Matching a wanted density of states near the Fermi level in FeNiB2 (Amm2) by changing the thickness of a film with (010) faces

For FeNiB2 (Amm2), I look for the thickness of a film with (010) faces at which the density of states near the Fermi level comes to 0.52 states/eV per atom, within 0.01 states/eV per atom, using PBE in GPAW 26.7.0. Keep in mind that the setup allows 4.4, 5.8, 7.3 and 8.8 Å and nothing else.

Starting at 7.3 Å, I get a value of 0.56 states/eV per atom.

The value is too high. With only one run I cannot tell the direction, so I try 8.8 Å next and get 0.52 states/eV per atom.

This lies within the tolerance, so I stop the search.